## MoS2 (single layer): adjusting biaxial strain in its plane to reach a chosen mean nearest-neighbour distance

This section searches for the biaxial strain in its plane that brings the mean nearest-neighbour distance of MoS2 (single layer) to 2.415 Å, within 0.001 Å. All runs use r2SCAN in VASP. Only the settings -1.2, 0, +1.2 and +2.4 % are open to us for calculations.

We start at 0 % and obtain 2.406 Å. So far the result is too low. We know that stretching a crystal usually moves its atoms apart. This points to +2.4 %, which yields 2.425 Å.

From a linear estimate based on the last two runs, we expect the target near +1.1 %. We run at +1.2 %, the closest available setting, and obtain 2.415 Å. This meets the target of 2.415 Å within the tolerance, and the search finishes after three runs.